At what biaxial strain in the (0001) plane does the strain normal to the plane of W4Se7S (P3m1) come to 0.9 %, within 0.1 %? Calculations with PBE+D3(BJ) in VASP provide the answer. I could run the calculations only at the following settings: -2.4, -1.2, +1.2 and +2.4 %.

A first run at -1.2 % resulted in 0.5 %.

It is known that a crystal that is stretched in a plane usually gets thinner across it. Because the current value was too low, this pointed to -2.4 % as the next setting, and the run there gave 0.9 %. Since this value lies within the tolerance, no further runs were needed, and the search took two runs in total.